Sought is the share of Si replaced by Sn that brings the density of ZrSi3O8 (Fmm2) to 2.56 g/cm³, to within 0.03 g/cm³, as calculated with SevenNet-l3i5 in SevenNet 0.13.0. At settings other than 0, 33.3, 66.7 and 100 %, no runs are possible.

The first run, at 0 %, gives 2.00 g/cm³.

Result of the first run: too low, at an extreme setting. That leaves the settings on one side only. Next: 66.7 %, which gives 2.46 g/cm³.

The last step went the right way but not far enough, so the next run is at 100 %, further on. It gives 2.55 g/cm³.

This is within the tolerance, so the search ends here.